**The share of Sc replaced by Al needed for a chosen lattice parameter b in YSc3Ga2N6 (Pmm2)**

For YSc3Ga2N6 (Pmm2), which share of Sc replaced by Al brings the lattice parameter b to 4.325 Å, within 0.010 Å? We calculate it with PET-OMAD-S, using UPET. Any run has to use one of 0, 33.3, 66.7 and 100 %. Settings in between are not available.

The first run, at 0 %, gives 4.574 Å. The first run used an end of the available range and gave a value above the target. Only settings on one side remain, so 33.3 % is run next. It gives 4.503 Å. That step went the right way but not far enough, so we go on to 66.7 %. It gives 4.460 Å. We moved toward the target but not far enough. The next run, at 100 %, gives 4.327 Å. This is close enough to 4.325 Å, within the tolerance. The search ends after four runs.